Target mean nearest-neighbour distance for Ga4SeS3 (P3m1) through adjustment of the biaxial strain in the (0001) plane

Using PET-OMat-S+D3(BJ) in UPET, we look for the biaxial strain in the (0001) plane at which the mean nearest-neighbour distance of Ga4SeS3 (P3m1) equals 2.384 Å to within 0.001 Å. Keep in mind that calculations can be run only at 0, +0.5, +1 and +1.5 %, so the answer has to be one of these settings.

We start at 0 % and obtain 2.379 Å.

The result so far is too low, and stretching a crystal usually moves its atoms apart. On that basis the search continues with +0.5 %, which returns 2.384 Å.

With this result inside the tolerance, the search is complete. It took two runs in total.